I ran PBE in VASP 6.6.1 to find the biaxial strain in the (111) plane at which Mg3CdO4 (Pm-3m) reaches a mean nearest-neighbour distance of 2.2158 Å. The tolerance was 0.0008 Å. The settings available to me are -1.5, -1, -0.5 and 0 %, and nothing in between.

Starting at 0 %, I got 2.2208 Å. Right now the value is too high. Since stretching a crystal usually moves its atoms apart, I moved to -1 %. The value there is 2.2103 Å. A straight line through the last two runs reaches the target at about -0.48 %. The nearest available setting is -0.5 %, which gives 2.2156 Å. This is close enough to 2.2158 Å. The search ends after three runs.